This search determined the strain along [001] under uniaxial stress at which the density of SrO (rock salt) equalled 4.854 g/cm³ within 0.005 g/cm³, using CHGNet 0.3.0 in the chgnet package. The runs were restricted to the following settings: -2, -1, 0, +1 and +2 %.

The search began at 0 %, where the calculation gave 4.882 g/cm³.

The result up to this point was too high. Because stretching a crystal usually lowers its density, the setting was changed to +1 %. This gave 4.854 g/cm³.

This met the tolerance, and the search stopped after two runs.